Calculations with PBEsol in VASP tell us at which thickness of a film with (10-10) faces the work function of AlCu (R-3m) equals 4.52 eV within 0.01 eV. The available runs use 4, 4.8, 5.6 and 6.4 Å, and nothing lies in between.

We start at 4.8 Å and obtain 4.48 eV. Too low, and with only one run we cannot yet choose a direction. At 5.6 Å, the second run yields 4.44 eV. The direction is wrong, so we switch sides and calculate at 4 Å. The result is 4.52 eV. With this value inside the tolerance, no further run is needed.